Determination of the pressure at which BaAl2SnO6 (R32) attains a given lattice parameter a

Calculations with MACE-MPA-0 in MACE are used to determine the pressure at which the lattice parameter a of BaAl2SnO6 (R32) equals 5.4090 Å, within 0.0050 Å. The settings at which a calculation may be performed are restricted to 0, 2.5, 5 and 7.5 GPa.

A first run is made at 0 GPa, and a value of 5.4215 Å is obtained. It is known that pressure usually shortens the lattice parameters. With the current value too high, the setting is therefore moved to 5 GPa, and 5.3711 Å is obtained. As the target lies between the outcomes at 0 GPa and 5 GPa, the next run is placed at 2.5 GPa. This yields 5.3952 Å. The target 5.4090 Å lies between the results for the neighbouring settings 0 GPa and 2.5 GPa, but neither result falls within the tolerance. The closest is obtained with 0 GPa, namely 5.4215 Å. A straight line between the two results reaches the target at about 1.2 GPa.